## Lattice parameter c of CaCN2 (R-3m) as a function of share of Ca replaced by Cd

This entry determines the share of Ca replaced by Cd at which CaCN2 (R-3m) attains a lattice parameter c of 5.355 Å, within a tolerance of 0.004 Å. The calculations use PBEsol and were run in VASP. Only the settings 0, 33.3, 66.7 and 100 % are accessible to calculation.

Starting at 33.3 %, one obtains 5.343 Å. Being too low, this value calls for a second run, since the direction of change cannot be inferred from one result. At 100 % the value is 5.258 Å. The last step was in the wrong direction. A run on the opposite side, at 0 %, gives 5.363 Å. The target of 5.355 Å lies between the results for the neighbouring settings 0 % and 33.3 %, but neither result is within the tolerance. The closer of the two is 0 %, with 5.363 Å. A straight line between the two results reaches the target at about 13 %.